Using MACE 0.3.16 with MACE-MPA-0+D3(BJ), we search for the share of Zr replaced by Ti giving ZrHfS4 (P-3m1) a volume per atom of 21.485 Å³, within 0.080 Å³. The available settings are 0, 25, 50, 75 and 100 %, and runs are limited to these.

The first run, at 75 %, gives 20.767 Å³.

Since the result falls short and a single run cannot show the direction, we probe 50 %. The result is 21.171 Å³.

From a straight line through the two latest results, the target should lie near 31 %. The closest setting, 25 %, gives 21.515 Å³.

That is close enough to the target of 21.485 Å³, and the search stops here.